**RbPbI2Br (P4/mmm): the pressure at which a target volume per atom is reached**

The question is at which pressure the volume per atom of RbPbI2Br (P4/mmm) reaches 43.183 Å³, within 0.300 Å³. It is answered by SCAN calculations in VASP 6.6.1. The runs are restricted to 0, 1, 2 and 3 GPa.

The search is started at 0 GPa, where 46.873 Å³ results. Because pressure lowers the volume per atom, a value that is too high indicates on which side the next setting should lie. The setting 1 GPa was taken and yielded 44.697 Å³. From a straight line through the last two results, the target is expected near 1.7 GPa. The run is made at 2 GPa and gives 43.003 Å³. The result lies close enough to the target, and no further runs are needed. In total, three runs were made.